Goal: a lattice parameter a of 3.086 Å for MgRh (CsCl type), within 0.009 Å, by varying the share of Rh replaced by Au. All runs use r2SCAN in VASP. The available settings are 0, 25, 75 and 100 %. Runs at other settings are not possible.

The first run, at 25 %, gives 3.120 Å. The value is too high. With only one run the direction is unknown, so the next run probes 0 % and gives 3.088 Å. This meets the target 3.086 Å within the tolerance. The search ends here, after two runs.